# Selecting crystals of four elements by their density of states near the Fermi level: a worked example

This search goes through 11 crystals of four elements to find one with a density of states near the Fermi level of 0.23 states/eV per atom, within 0.02 states/eV per atom. Candidates are calculated one by one with vdW-DF-cx, using SIESTA 5.4.2. The structures used here are not relaxed with the same method. They were relaxed earlier with rev-vdW-DF2.

Below, the candidates are listed together with their mean atomic mass, which is known beforehand.

```
candidate	mean atomic mass (u)
PdPtTeS (R3m)	115.3
TaSi4Ge2C3 (P3m1)	47.5
AgAuB2C2 (P-3m1)	58.4
NiPtTeS (R3m)	103.4
Si4Ge2PbC3 (P3m1)	50.1
ZrSi4Ge2C3 (P3m1)	38.5
CrPtTeS (R3m)	101.7
Au2Rh2CS (P4mm)	107.3
NbMoTe2Se2 (P3m1)	100.3
Si4Ge2SnC3 (P3m1)	41.2
WMoBr2N2 (P-6m2)	77.9
```

Among crystals of four elements, a higher mean atomic mass mostly goes with a higher density of states near the Fermi level, as earlier results show. We use this to choose among the candidates.

1. First, NbMoTe2Se2 is calculated. The result is a density of states near the Fermi level of 0.57 states/eV per atom.
2. This is too high, so the next candidate should have a lower mean atomic mass. We take Si4Ge2PbC3, whose mean atomic mass is 50.1 u. It gives 0.15 states/eV per atom.
3. From the last two results, a straight line points to a mean atomic mass near 59.7 u. AgAuB2C2 is nearest among those left, with 58.4 u, and gives 0.24 states/eV per atom.

The result lies within the tolerance around the target, which makes this crystal the answer to the search.